Search for the strain along [100] under uniaxial stress that gives Mo4Se5S3 (Pm) a target uniaxial stress

At which strain along [100] under uniaxial stress does Mo4Se5S3 (Pm) have a uniaxial stress of −1.005 GPa? A deviation of up to 0.200 GPa is accepted. The search uses PBE+D3(BJ) calculations run in VASP 6.6.1. Calculations can be performed at -1, -0.5, +0.5 and +1 % and at no other setting.

The first run is made at −1 %. It gives −1.930 GPa. Status: the value is too low. Known relation: more stretching needs more tensile stress. Next setting: −0.5 %. Result: −0.952 GPa. This matches the target of −1.005 GPa closely enough. The search ends. Interpolating between the runs gives about −0.527 % for exactly −1.005 GPa.